We vary the biaxial strain in the (0001) plane for TiCd2SnO6 (R3). The goal is a band gap of 2.236 eV, within 0.010 eV. The calculations use PBEsol in Quantum ESPRESSO. Only a fixed set of settings is available. These are -1.6, -0.8, 0, +0.8 and +1.6 %.

The first run is at +0.8 %. It gives 2.103 eV. The result is below the target. We do not yet know the direction. A second run at +1.6 % gives 2.042 eV. A linear estimate from the last two runs points to about −0.94 %. We take the nearest setting, −0.8 %. The result is 2.202 eV. By a straight line through the last two points, the target lies at about −1.31 %. We run at −1.6 %, the nearest setting. This gives 2.241 eV. This result matches 2.236 eV within the tolerance. So the search is complete.